# Which of the crystals that contain phosphorus has the wanted Young's modulus

So here's the problem: of 12 crystals that contain phosphorus, which one has a Young's modulus of 92 GPa, to within 3 GPa? We'll compute the Young's modulus one candidate at a time, with PBEsol+D3(BJ) in SIESTA.

From earlier calculations, we already know the formation energy of each candidate:

\begin{tabular}{lr}
\hline
candidate & formation energy (eV/atom) \\
\hline
Al5As2P3 (I-4m2) & -0.4506 \\
In3BP4 (P-43m) & -0.0295 \\
Al3P2N (P3m1) & -0.5979 \\
AlGaPN (R3m) & -0.5872 \\
AlIn5P6 (P3m1) & -0.1825 \\
Al3As2P (Imm2) & -0.4227 \\
Al2PN (P3m1) & -0.7738 \\
In3As2P (Imm2) & -0.1511 \\
Ga3AsPN (Imm2) & -0.2733 \\
GaIn3P4 (P-43m) & -0.1791 \\
In3AsPN (Imm2) & -0.0334 \\
Zn2PBr (P3m1) & -0.2525 \\
\hline
\end{tabular}

For crystals that contain phosphorus, the formation energy and the Young's modulus have mostly moved in opposite directions in earlier results: a higher formation energy, a lower Young's modulus. That tells us where to look next.

Let's begin with AlGaPN. Its Young's modulus is 147 GPa. Since that's too high, we look for a higher formation energy. For GaIn3P4 the formation energy is −0.1791 eV/atom, and the result is 92 GPa. That meets the target of 92 GPa within the tolerance, so this crystal is the answer. The search took two runs.